## Biaxial strain in the (0001) plane required for a chosen mean nearest-neighbour distance in GaBP2 (P3m1)

Target: a mean nearest-neighbour distance of 2.084 Å for GaBP2 (P3m1), to within 0.001 Å, by varying the biaxial strain in the (0001) plane. Calculations were done with PET-OMat-S in UPET. We can carry out calculations at -0.5, 0, +0.5 and +1 %, and at no other settings.

We started at 0 %, which gives 2.088 Å.
The current value is too high. As stretching a crystal usually moves its atoms apart, -0.5 % is the sensible next step, and it gives 2.085 Å.
That meets the tolerance, and the search finishes after two runs.